This section determines the number of layers at which the mean nearest-neighbour distance of ZrSeS (P3m1) reaches 2.6064 Å, within 0.0005 Å. The answer is obtained from MACE-MPA-0+D3(BJ) calculations in MACE 0.3.16. The available runs are restricted to the settings 1, 2, 3 and 5 layers.

Starting at 5 layers, the calculation returns 2.6033 Å. Because the initial run was made at the extreme setting and its value was too low, the search could continue in one direction only. At 3 layers the value is 2.6047 Å. The direction of the last step was correct, but the target was not reached. Continuing to 2 layers gives 2.6065 Å. This meets the target within the tolerance, and the search is concluded.